### Locating a crystal of specified density among crystals that contain tin

This entry seeks a crystal with a density of 5.771 g/cm³, within 0.100 g/cm³, among 8 crystals that contain tin. Each candidate is calculated in turn with PBEsol, using VASP.

The following table gives the known mean atomic mass of every candidate.

```
candidate	structure	mean atomic mass (u)
SiGeSn2C4	P-4m2	48.27
CaSnN2	R-3m	46.70
CuAg2PdSn2	Immm	103.85
WMoSn2S8	Pmm2	64.47
SnPb6Te7	R-3	161.08
CdCu2SnSe4	I-4	84.26
SiSnPbC	Pmm2	91.50
V2SnC	P6_3/mmc	58.15
```

In earlier results for crystals that contain tin, those with a higher mean atomic mass have mostly shown a higher density. The search makes use of this.

The first calculation, for SiSnPbC, yields 6.854 g/cm³. With the result above the target, WMoSn2S8 follows, having a mean atomic mass of 64.47 u, which is lower. Its result is 5.499 g/cm³. The result falls short of the target. The next candidate is therefore CdCu2SnSe4, whose mean atomic mass is higher at 84.26 u, and it yields 5.810 g/cm³. This crystal meets the target within the tolerance and is the one sought, found after three runs.